For Ge4TeSe2S (Pm), which strain along [010] under uniaxial stress gives a band gap of 0.602 eV? Within 0.004 eV is close enough. Calculations with rev-vdW-DF2 in Quantum ESPRESSO will tell. Calculations can be run at -3, -2, -1 and 0 %, and at no other setting.

The first run is at 0 %. It gives 0.636 eV.

The first setting was the outermost one available. Its value was too high. So the remaining choices all lie on one side. We try −2 % next and obtain 0.580 eV.

Fit a straight line to the last two points. It meets the target at about −1.2 %. So the next run is at −1 %, the nearest setting, and gives 0.603 eV.

That lies within the tolerance. The search is complete after three runs.